### Matching a wanted ionisation energy within a set of films that contain oxygen

We look for an ionisation energy of 3.7 eV, within 0.2 eV, among 9 films that contain oxygen. Each candidate is calculated separately. The method is PBE, the program Quantum ESPRESSO 7.5. The structures used here come from an earlier relaxation with r2SCAN.

The band gap of every candidate is known from earlier calculations. Here they are.

| candidate | crystal structure | film | band gap (eV) |
|---|---|---|---|
| Y2O3(010) | Pccn | 12.1 Å | 2.324 |
| HfSnO4(110) | I4_1md | 9.6 Å | 2.461 |
| LaCuO2(11-20) | R-3m | 3.8 Å | 2.328 |
| ZrSeO(100) | P4/nmm | 3.6 Å | 1.288 |
| Cs2O(11-20) | R-3m | 10.3 Å | 0.777 |
| NaNO2(100) | Imm2 | 8.9 Å | 2.253 |
| SiO2(0001) | P3_221 | 9.1 Å | 3.862 |
| Nb2O5(110) | C2/m | 11.0 Å | 2.404 |
| ZrO2(010) | P2_1/c | 10.4 Å | 1.962 |

Among films that contain oxygen, a larger band gap mostly goes with a higher ionisation energy. Earlier results show this. It guides our choice.

We begin with Cs2O(11-20) and obtain 2.2 eV. This lies below the target. So we move to a larger band gap. ZrO2(010) has 1.962 eV and gives 3.6 eV. This is the crystal we want. It took two runs to find it.